### Selection of crystals that contain cadmium by formation energy

Among 13 crystals that contain cadmium, one with a formation energy of −0.6217 eV/atom, within 0.1000 eV/atom, was sought. Candidates were calculated one after another with r2SCAN, using VASP 6.6.1.

Earlier calculations had given the mean nearest-neighbour distance for each candidate, listed in the table below.

```
candidate,structure,mean nearest-neighbour distance (Å)
CdGe2Te3,P-3m1,2.999
MgCd3Cu2O6,P31m,2.004
Mg2Cd3Te5,R3m,2.814
Zn3CdO4,I-42m,2.004
Cd5NiO6,P31m,2.077
LaScCdO4,I4mm,2.029
ZrCdO3,cubic perovskite,2.222
Cd3SeO2,P-3m1,2.479
CdCu5,P6/mmm,2.498
Zn2Cd3HgS6,Cm,2.422
Cd4Te3Se,Amm2,2.752
Nb2Cd3SbP3,R3m,2.514
MgZnCd2O4,Amm2,2.018
```

For crystals that contain cadmium, earlier results indicated that the formation energy was mostly higher where the mean nearest-neighbour distance was larger. This rule guided the search.

The calculation for Zn3CdO4, the starting candidate, gave −1.5192 eV/atom. The result was too low, so a crystal with a larger mean nearest-neighbour distance was taken next: Cd3SeO2, whose mean nearest-neighbour distance is 2.479 Å. It gave −0.9160 eV/atom. The straight line through the last two points reached the target at a mean nearest-neighbour distance near 2.711 Å. The next candidate was therefore Cd4Te3Se, whose mean nearest-neighbour distance is 2.752 Å. It gave −0.5964 eV/atom. As this crystal met the target of −0.6217 eV/atom, it was taken as the result of the search.